**Which share of Te replaced by S gives HgTe (zinc blende) the mean nearest-neighbour distance we want**

The question is at which share of Te replaced by S the mean nearest-neighbour distance of HgTe (zinc blende) reaches 2.58 Å, within 0.01 Å. I answer it with r2SCAN calculations in VASP. I can run the calculations at 0, 25, 50, 75 and 100 % and at no other settings.

My first run is at 0 %. It gives 2.85 Å. The first run was made at an extreme of the available settings, and the value obtained was too high. Only the settings on one side therefore remain, and 25 % is taken next. It gives 2.71 Å. Drawing a straight line through the last two results, I expect the target near 48 %. I run the nearest available setting, 50 %, and get 2.67 Å. That is the right direction, but not yet far enough. At 75 %, further on, I get 2.62 Å. The linear estimate from the last two runs puts the target at about 95 %. At 100 %, the closest setting I can use, the value is 2.57 Å. This meets the target 2.58 Å within the tolerance, so no further runs are needed.